**Searching crystals that contain germanium for a target minimum direct gap**

To find a crystal among 12 crystals that contain germanium with a minimum direct gap of 0.37 eV to within 0.07 eV, sequential r2SCAN calculations were carried out in VASP. Structural relaxation had been performed beforehand with rev-vdW-DF2. The mean atomic mass, already known for every candidate, is listed in the following table.

```
candidate	structure	mean atomic mass (u)
GeBi3SbTe7	P3m1	142.88
MgGe2Sn3O6	P4mm	51.81
Sc2Ge2S5	P-3m1	43.94
GeSnO2	Pma2	55.83
GeBi2Sb2S7	P3m1	79.88
GeSnBi2Te5	R3m	138.59
Sc4GeTe7	P-3m1	95.47
Sc2Ge2Se5	P-3m1	70.00
Ge3SnO4	Pm	50.07
Ge4Te3S	Pm	88.17
Mg2CdGeO4	Cm	37.21
ScGe2SbS5	P3m1	52.48
```

For crystals that contain germanium, earlier results indicated that the minimum direct gap was mostly smaller when the mean atomic mass was higher. The choice of candidates followed this trend.

1. The calculation for ScGe2SbS5, the first candidate, yielded 0.92 eV.
2. Since the value exceeded the target, the next candidate was chosen with a higher mean atomic mass. The calculation for GeBi2Sb2S7 (79.88 u) yielded 0.68 eV.
3. The result exceeded the target, so a candidate with a higher mean atomic mass was calculated next. For Sc4GeTe7, with 95.47 u, the result was 1.19 eV.
4. The value for Sc4GeTe7 did not follow the rule of thumb and lay further from the target. The mean atomic mass alone thus did not decide the outcome, and the search proceeded. As the result was too high, GeSnBi2Te5 followed, with a higher mean atomic mass of 138.59 u. It gave 0.40 eV.

The search among crystals ended here, as this candidate matched the target within the tolerance.